# KTaS3 (R3m): setting the mean nearest-neighbour distance by pressure

This brief seeks the pressure that brings the mean nearest-neighbour distance of KTaS3 (R3m) to 2.4885 Å within 0.0020 Å, using r2SCAN in VASP. The choice of setting is confined to 0, 2, 4, 6 and 8 GPa.

The first run, at 0 GPa, gives 2.5032 Å.

Because pressure usually brings the atoms closer together, a value that is too high points towards 2 GPa. That setting yields 2.4952 Å.

A linear estimate from the last two runs puts the target near 3.7 GPa. The closest setting available, 4 GPa, gives 2.4873 Å.

This is within the tolerance, so the search ends.